Search for a target substitution energy among antimony-doped crystals

We looked for a substitution energy of 0.32 eV, within 0.08 eV, among 13 antimony-doped crystals. One candidate at a time was calculated with PBEsol in the unnamed plane-wave code. The change in volume per atom of each candidate is known from earlier calculations and is listed below.

| candidate | crystal structure | defect | change in volume (%) |
|---|---|---|---|
| ZrTi3Si8 | Amm2 | Sb-doped, cell of 36 atoms | 2.05 |
| Mn2TeSe | P-6m2 | Sb-doped, cell of 36 atoms | -0.33 |
| TiTaNb2N4 | P3m1 | Sb-doped, cell of 32 atoms | 2.08 |
| Ca3Zn2Cu2P4 | P-3m1 | Sb-doped, cell of 33 atoms | 2.67 |
| Ir4SiGe3 | R3 | Sb-doped, cell of 32 atoms | 2.39 |
| Au6GeSn | Pmm2 | Sb-doped, cell of 32 atoms | 0.34 |
| Ag3BiTe4 | C2/m | Sb-doped, cell of 24 atoms | -0.47 |
| CdAg2SiS4 | Pmn2_1 | Sb-doped, cell of 32 atoms | 3.03 |
| HfSiC2 | P6_3mc | Sb-doped, +0.8% biaxial strain in the (0001) plane, cell of 32 atoms | 1.74 |
| SiSn | Cm | Sb-doped, cell of 32 atoms | 0.05 |
| Si2GeC | P3m1 | Sb-doped, cell of 36 atoms | 1.65 |
| HfSi2 | Cmcm | Sb-doped, cell of 30 atoms | 2.07 |
| CuCSN | R3m | Sb-doped, cell of 32 atoms | 3.51 |

Earlier results for antimony-doped crystals show that those with a larger change in volume per atom mostly have a higher substitution energy. This trend guides the choice of candidates.

We started with Sb-doped HfSiC2, which gave 2.36 eV. The value was too high. The next candidate, Sb-doped SiSn, has a smaller change in volume per atom of 0.05 %, and it gave 0.37 eV. It is therefore the crystal that was looked for. The search required two runs.